This search varies the biaxial strain in the (111) plane for Mg2OsH6 (Fm-3m) until its density comes within 0.01 g/cm³ of 5.50 g/cm³. Each run uses SevenNet-0 in SevenNet. Runs are possible only at -1, 0, +1 and +2 %.

At 0 %, the first result is 5.45 g/cm³.

The current result is too low. It is known that stretching a crystal usually lowers its density. This points to -1 %, which gives 5.50 g/cm³. This meets the target of 5.50 g/cm³ within the tolerance, and the search stops.